## Finding the shear strain between [110] and [001] at which HfNi5 (F-43m) reaches a chosen mean nearest-neighbour distance

Here I looked for the shear strain between [110] and [001] that gives HfNi5 (F-43m) a mean nearest-neighbour distance of 2.438 Å, allowing a deviation of 0.002 Å. All runs used PBEsol in VASP. One thing to be aware of is that the setting cannot be varied freely. Runs are possible at 0, +1.5, +3 and +4.5 % and at no other values.

Starting at 0 %, the value is 2.448 Å. Starting at an extreme setting has a useful consequence here: the value was too high, so every remaining candidate lies on the same side. The next run used +3 % and returned 2.427 Å.

A straight line through the last two runs reaches the target at about +1.4 %. The nearest setting available is +1.5 %, which gives 2.438 Å. This result is within the tolerance, which ends the search.